Tuning the volume per atom of Ti (hcp) through the strain along [0001] under uniaxial stress

I wanted to find the strain along [0001] under uniaxial stress at which Ti (hcp) has a volume per atom of 16.788 Å³ (tolerance 0.007 Å³), so I ran VASP 6.6.1 with PBEsol at several settings. The settings available to me are 0, +0.75, +1.5 and +2.25 %, and nothing in between.

My first run, at 0 %, gave 16.635 Å³. The value so far was too low. Since stretching a crystal usually gives it more volume, I knew which side to go to, and the next run at +0.75 % gave 16.683 Å³. Following a straight line through the last two results, I expected the target near +2.39 %. So I tried +2.25 %, the nearest setting, and got 16.785 Å³. This meets the target of 16.788 Å³ within the tolerance, and I ended the search after three runs.